Which of 8 crystals that contain aluminium has an effective electron mass of 0.899 mₑ, within 0.030 mₑ? Calculations with PBEsol in SIESTA are run for one candidate at a time. All calculations start from structures that had been relaxed with r2SCAN.

The starting point is the minimum direct gap of each candidate, taken from earlier calculations. The table lists them.

```
candidate	minimum direct gap (eV)
Y2ScAlO6 (P-6m2)	3.059
HfAl2PbO6 (R32)	3.134
AlGa3B2N6 (Cm)	2.883
ScAlO3 (R3c)	4.736
AlGaO3 (Pnma)	2.683
LaYAl2O6 (P2_1/c)	3.219
La2ScAlO6 (C2/m)	3.984
AlInAs2 (P-4m2)	0.789
```

In crystals that contain aluminium, the effective electron mass has mostly increased with the minimum direct gap in earlier results. The search relies on this tendency when choosing candidates. The search starts with ScAlO3, which gives 2.741 mₑ. This result is too high. A crystal with a smaller minimum direct gap is taken next. This is AlGaO3, with a minimum direct gap of 2.683 eV, and it gives 0.283 mₑ. A straight line through the last two results puts the target at a minimum direct gap of about 3.198 eV. Of the remaining candidates, LaYAl2O6 comes nearest, with 3.219 eV. It gives 0.486 mₑ. Fitting a straight line through the last two results points to a minimum direct gap of about 4.309 eV. La2ScAlO6 is the closest candidate left, at 3.984 eV, and gives 0.887 mₑ. This is the crystal that was looked for. No further candidate needs to be examined.